### Finding the pressure that gives Zn3Ge2 (P4/mbm) a chosen mean nearest-neighbour distance

Calculations with PBE in GPAW are used to find the pressure at which the mean nearest-neighbour distance of Zn3Ge2 (P4/mbm) comes to 2.61 Å, within 0.01 Å. Calculations can be run only at the settings 0, 4, 8, 12 and 16 GPa, so the answer has to be taken from among these values.

A first run is made at 0 GPa. It gives 2.65 Å. Here the value is too high, and pressure usually brings the atoms closer together. This points to 4 GPa as the next setting, which yields 2.61 Å. This is close enough to the target to fall within the tolerance, and the search finishes with two runs.